The share of Sn replaced by Ge at which the density of LiSnNO (Pca2_1) reaches 4.193 g/cm³, within 0.040 g/cm³, is sought. It is determined by calculations with PBEsol in VASP. Runs are limited to the following settings: 0, 25, 50, 75 and 100 %.

At 50 %, a value of 4.600 g/cm³ is obtained. The value is above the target, and the direction of change is not yet known, so 0 % is tried next. It gives 4.992 g/cm³. Moving this way led away from the target, so the next run is made at 100 %, yielding 4.174 g/cm³. The target of 4.193 g/cm³ is thus reached within the tolerance, and the search ends here. Interpolation between the calculated points places exactly 4.193 g/cm³ at roughly 97.8 %.